How pressure controls the density of TaNb2VO10 (Cm)

The task: find the pressure at which the density of TaNb2VO10 (Cm) comes to 5.31 g/cm³, within 0.03 g/cm³. The runs use PBEsol in VASP. We may pick from 0, 2, 4, 6 and 8 GPa. No other setting can be run.

The first run, at 8 GPa, gives 5.85 g/cm³. We know that pressure raises the density. The current value is too high. This points to 4 GPa as the next setting. The result is 5.43 g/cm³.

Next comes a linear estimate. The last two runs point to about 2.9 GPa. At 2 GPa, the closest setting, the result is 5.31 g/cm³. It meets the tolerance. In total the search took three runs.